The question is at which share of Br replaced by I the volume per atom of CsBr (CsCl type) reaches 39.58 Å³, within 0.40 Å³. Calculations with PBE in SIESTA 5.4.2 answer it. Only the settings 0, 25, 50, 75 and 100 % are available for runs.

Starting at 100 % gives a value of 47.65 Å³. The first setting tried was the outermost one available. The value it produced was too high. Only one direction is left open. The next run uses 75 % and returns 45.85 Å³. The value moved toward the target without reaching it. The next setting is 50 %. It yields 43.93 Å³.

The last step went the right way but not far enough. The next run is further on, at 25 %. It gives 41.93 Å³. The last step fell short. Going on to 0 % gives 39.72 Å³. This value counts as a match for the target of 39.58 Å³. The search ends here.